# Searching crystals of space group P1 that contain nitrogen for a given band gap

Among 9 crystals of space group P1 that contain nitrogen, we look for one with a band gap of 3.002 eV, to within 0.100 eV. Each candidate is calculated in turn, with PBE0@PBE in GPAW 26.7.0. The structures used here had already been relaxed with PBE. The table below gives the mean atomic mass of each candidate, which is known beforehand.

```
candidate      mean atomic mass (u)
Zn4SiGeSn2N8                   44.5
AlGa2In3N6                     49.6
Mg3Si2Ge2SnN8                  31.6
HfSi2GeN4O2                    39.5
MgSiGeSnN4                     37.5
SiGe3N4O2                      33.4
Al2GaInN4                      36.8
Si3GeN4O2                      24.5
MgSi2Ge2Sn3N8                  43.4
```

Earlier results give a guide for crystals of space group P1 that contain nitrogen: when the mean atomic mass is higher, the band gap is mostly smaller.

The first candidate, HfSi2GeN4O2, comes out at 5.762 eV. That is too high, so next we take a crystal with a higher mean atomic mass: AlGa2In3N6, whose mean atomic mass is 49.6 u. It gives 2.413 eV. That is too low, so next we take a crystal with a lower mean atomic mass: Zn4SiGeSn2N8, whose mean atomic mass is 44.5 u. It gives 3.045 eV. That is within the tolerance, so the search is over.